A search of crystals that contain cobalt for a given transverse speed of sound

Which of 13 crystals that contain cobalt reaches a transverse speed of sound of 4.010 km/s, within 0.050 km/s? Candidates are calculated one after another with PBEsol in VASP 6.6.1. The candidates, with their known mean atomic mass:

| candidate | structure | mean atomic mass (u) |
|---|---|---|
| CoPdSi4 | P4/mmm | 46.3 |
| Co2NiIr | P4/mmm | 92.2 |
| CoCu | P-3m1 | 61.2 |
| Al2CoNi | P4/mmm | 42.9 |
| LiCoSe2 | R-3m | 56.0 |
| MnCdCoSi | P4mm | 63.6 |
| Al5Co | P2/m | 32.3 |
| CoPt | P4/mmm | 127.0 |
| Ba2CoWO6 | Fm-3m | 61.3 |
| ZnCoTe2 | P-3m1 | 94.9 |
| TiAlCo | I4mm | 44.6 |
| FeCo2Pt | Pmmm | 92.2 |
| CoW | Pmma | 121.4 |

Earlier results for crystals that contain cobalt show that those with a higher mean atomic mass mostly have a lower transverse speed of sound. This guides the choice of the next candidate. Starting with MnCdCoSi, the calculated transverse speed of sound is 3.104 km/s. The value is too low. Al5Co, whose mean atomic mass is lower at 32.3 u, gives 4.013 km/s. That meets the target within the tolerance. This crystal is the one sought, and the search ends here.